This part looks for a crystal among 9 point defects in crystals that contain lithium whose change in volume per atom is −1.441 %, with a tolerance of 0.200 %. Candidates are calculated one after the other with PBE, using SIESTA. Earlier calculations give the distance to the site's neighbours for every candidate, as shown in the following table.

\begin{tabular}{lrrr}
\hline
candidate & crystal structure & defect & mean distance to neighbours (Å) \\
\hline
Li2Te & antifluorite & 6.25\% As & 2.6597 \\
RbLi2H3 & P-3m1 & 12.5\% Mg & 2.0845 \\
Li2NbBiO6 & R-3 & 8.33\% P & 2.0117 \\
BaSrLi2H6 & P4/mmm & 8.33\% O & 1.8585 \\
Li & R-3m & Au-doped, cell of 48 atoms & 2.8660 \\
Li3Au & Fm-3m & Ni-doped, cell of 32 atoms & 2.6428 \\
LiCu2P2 & I4/mmm & 10\% S & 2.4185 \\
Li3Mg3Hg2 & P-6m2 & Cu-doped, cell of 24 atoms & 2.9252 \\
NaLiCl2O8 & Amm2 & Se-doped, cell of 24 atoms & 1.7095 \\
\hline
\end{tabular}

For point defects in crystals that contain lithium, previous calculations suggest that a larger distance to the site's neighbours usually goes together with a smaller value of the change in volume per atom. The search made use of this trend.

The search starts with Li2NbBiO6 with 8.33% P, which gives 17.306 %.

This is too high, so the next candidate has a larger distance to the site's neighbours: Au-doped Li, with 2.8660 Å. It gives −2.474 %.

The value is too low. The next choice is therefore Li2Te with 6.25% As, which has a smaller distance to the site's neighbours of 2.6597 Å, and its result is −1.465 %.

With this value inside the tolerance, this crystal is the one that was looked for.